## Selecting from films that contain hafnium by surface energy

This entry records a search among 13 films that contain hafnium for one with a surface energy of 0.8 J/m², within 0.1 J/m². Candidates are calculated one after another with SevenNet-0, using SevenNet 0.13.0.

The mean nearest-neighbour distance of each candidate, known from earlier calculations, is listed below.

<table>
<tr><th>candidate</th><th>crystal structure</th><th>film</th><th>mean nearest-neighbour distance (Å)</th></tr>
<tr><td>Zr2HfTi3N6(100)</td><td>C2/m</td><td>14.0 Å</td><td>2.108</td></tr>
<tr><td>CaHfO2F2(11-20)</td><td>R3m</td><td>3.7 Å</td><td>2.067</td></tr>
<tr><td>Sr2HfTiO6(100)</td><td>I4/m</td><td>11.2 Å</td><td>2.061</td></tr>
<tr><td>HfNi2Sb(10-10)</td><td>P6_3/mmc</td><td>11.0 Å</td><td>2.495</td></tr>
<tr><td>SrHfO3(100)</td><td>I4/mcm</td><td>5.7 Å</td><td>2.092</td></tr>
<tr><td>Hf2TiN3(110)</td><td>I4/mmm</td><td>8.9 Å</td><td>2.105</td></tr>
<tr><td>HfSnO4(100)</td><td>C2/m</td><td>10.5 Å</td><td>2.065</td></tr>
<tr><td>ZrHf3O8(010)</td><td>Immm</td><td>10.3 Å</td><td>2.030</td></tr>
<tr><td>ZrHf2TiO8(010)</td><td>Cmm2</td><td>3.4 Å</td><td>1.989</td></tr>
<tr><td>Hf2CN4(10-11)</td><td>P-3m1</td><td>5.7 Å</td><td>1.713</td></tr>
<tr><td>ZrHfN(100)</td><td>Cmmm</td><td>3.7 Å</td><td>2.211</td></tr>
<tr><td>ZrHf2C3(10-10)</td><td>P-3m1</td><td>11.3 Å</td><td>2.246</td></tr>
<tr><td>HfSiO4(110)</td><td>I4_1/amd</td><td>7.0 Å</td><td>1.729</td></tr>
</table>

In earlier results for films that contain hafnium, those with a larger mean nearest-neighbour distance have mostly had a higher surface energy. This trend, which holds for films that contain hafnium, is used to guide the choice. First, Sr2HfTiO6(100) is calculated: 1.0 J/m². Since this lies above the target, the next candidate is ZrHf2TiO8(010), with a smaller mean nearest-neighbour distance of 1.989 Å. It gives 1.7 J/m². ZrHf2TiO8(010) goes against the expected trend, moving the result away from the target. Other factors besides the mean nearest-neighbour distance must matter. As the result is too high, the search moves to a smaller mean nearest-neighbour distance, choosing HfSiO4(110) (1.729 Å). This gives 1.2 J/m². The value is above the target. The next candidate has a smaller mean nearest-neighbour distance: Hf2CN4(10-11), at 1.713 Å, which gives 0.8 J/m². With 0.8 J/m², Hf2CN4(10-11) meets the target of 0.8 J/m². This required four runs in all.